# Setting the volume per atom of HfO2 (P2_1/c) by share of Hf replaced by Zr

For HfO2 (P2_1/c), the share of Hf replaced by Zr is varied until the volume per atom lies within 0.02 Å³ of 11.75 Å³. The volume per atom at each setting is calculated with BEEF-vdW in VASP. Runs are available only at 0, 25, 50, 75 and 100 %.

The search starts at 50 %, where the value is 11.94 Å³. The value exceeds the target. With a single point the direction is unknown, so the next run is at 100 %, giving 12.13 Å³. From the last two runs, a straight line places the target at roughly 0 %, so the nearest available setting, 0 %, is run next and gives 11.75 Å³. This meets the target of 11.75 Å³ within the allowed deviation. No further runs are needed.